The aim here is to find the pressure that gives SiC2N4 (Pn-3m) a volume per atom of 20.34 Å³, within 0.03 Å³. All runs use r2SCAN+D4, in the unnamed plane-wave code. The calculations cover only the settings 0, 1, 2, 3 and 4 GPa.

Starting at 0 GPa, the value is 20.86 Å³. The next run uses 2 GPa and gives 20.51 Å³. This choice follows from the last result, which was too high, and from the fact that pressure lowers the volume per atom. A straight line through the last two points crosses the target at about 3.0 GPa. The run at 3 GPa, the nearest setting, gives 20.34 Å³. The search ends here. At 3 GPa, the value is 20.34 Å³, within the tolerance. It took three runs.